The strain along [111] under uniaxial stress at which the band gap of GaN (zinc blende) equals 1.44 eV within 0.01 eV is sought. Calculations are carried out with PBE in FLEUR. The available settings are limited to 0, +0.75, +1.5 and +2.25 %, and no runs are possible at other values.

Starting at 0 %, the first result is 1.56 eV.
With the first run made at a limit of the range and its value too high, settings on only one side are left for consideration. +0.75 % is selected next. The result is 1.50 eV.
From a linear estimate based on the last two results, the target is expected near +1.50 %. The closest setting that can be used is +1.5 %, where 1.45 eV is obtained.
This is within the tolerance around the target of 1.44 eV, and the search is ended after three runs.